**Finding the biaxial strain in the (001) plane that gives GaIn2P3 (I-4m2) a desired density**

For GaIn2P3 (I-4m2), we searched for the biaxial strain in the (001) plane that brings the density to 4.71 g/cm³, allowing a deviation of 0.01 g/cm³, using PBEsol as implemented in VASP. Runs are available at -3, -2, -1 and 0 % and at no other settings.

A first run at 0 % returns 4.61 g/cm³.

The value so far is too low. Since stretching a crystal usually lowers its density, the next run moved to −2 %, which gave 4.71 g/cm³.

The result falls within the tolerance, so this setting is the one we keep.